Target change in volume per atom for NbMoN2 (P-6m2) through adjustment of the pressure

The question here is at which pressure the change in volume per atom of NbMoN2 (P-6m2) reaches -3.2 %, within 0.2 %. We answer it with MACE-MPA-0 calculations in MACE 0.3.16. Only the settings 5, 10, 15 and 20 GPa can be computed, and the search is restricted to these values.

The search begins at 10 GPa, with a result of -2.7 %.

The value is above the target. With only one point we cannot tell the direction, so we try 15 GPa next and get -3.9 %. Between the neighbouring settings 10 GPa and 15 GPa the result crosses the target of -3.2 %, but neither run is within the tolerance. We therefore report the closer one, 10 GPa, with -2.7 %. A straight line through the two results suggests the target lies at about 12.1 GPa.